### Exercise: tuning the band gap of Ge2TeS (Cm) through the biaxial strain in the (001) plane

Our target is a band gap of 0.47 eV for Ge2TeS (Cm), with a tolerance of 0.02 eV. The quantity to vary is the biaxial strain in the (001) plane. Calculations are done with GLLB-SC in GPAW. The geometries used here come from an earlier relaxation with r2SCAN. The allowed settings are -2, -1, 0, +1 and +2 %, and no others.

At 0 %, the calculation gives 0.68 eV. This is too high. One run alone does not tell us which way to go, so we try +1 %. It gives 0.56 eV. A straight line through the last two runs reaches the target at about +1.8 %. The nearest available setting is +2 %. It gives 0.47 eV. That is close enough to 0.47 eV. No further run is needed.